## Crystals of space group P3m1 selected by their minimum direct gap

Using HSE06@PBE in GPAW 26.7.0, we calculate the minimum direct gap of 11 crystals of space group P3m1 one at a time until one reaches 2.12 eV, within 0.10 eV. The geometries were taken from an earlier relaxation with PBE. For every candidate, the mean atomic mass is known in advance and is given in the following table.

| candidate | mean atomic mass (u) |
|---|---|
| ZnCd2S3 | 64.4 |
| Mg6Te2SeS3 | 48.0 |
| Cd5HgSe4S2 | 95.2 |
| Mg3Te2Se | 67.8 |
| Cd3SeS2 | 80.1 |
| YAl3B2N6 | 23.0 |
| La5YO9 | 61.8 |
| MgZn2S3 | 41.9 |
| Al2GaIn3N6 | 46.0 |
| MgCd3Te2Se2 | 96.8 |
| Zn2CdHg3S6 | 86.4 |

Earlier results for crystals of space group P3m1 show that those with a higher mean atomic mass mostly have a smaller minimum direct gap. This trend guides the choice among the candidates.

1. The search starts with YAl3B2N6, whose minimum direct gap is found to be 3.66 eV.
2. Being above the target, this result leads us to Mg6Te2SeS3, which has a higher mean atomic mass of 48.0 u. The calculation returns 2.12 eV.

Since this result falls within the tolerance, this is the crystal that was sought, found after two runs.